# Finding the pressure that gives Mo (bcc) a chosen volume per atom

Using rev-vdW-DF2 in CP2K 2026.2, we look for the pressure at which the volume per atom of Mo (bcc) equals 15.48 Å³ to within 0.01 Å³. For this question the available settings are 0, 1.5, 3 and 4.5 GPa. Intermediate values cannot be run.

The first run, at 0 GPa, gives 15.73 Å³.

The result so far is too high, and pressure lowers the volume per atom. On that basis the search continues with 3 GPa, which returns 15.56 Å³.

The last two points, joined by a straight line, suggest about 4.4 GPa. We take the nearest available setting, 4.5 GPa, which gives 15.48 Å³.

Since this is within the tolerance, we stop here.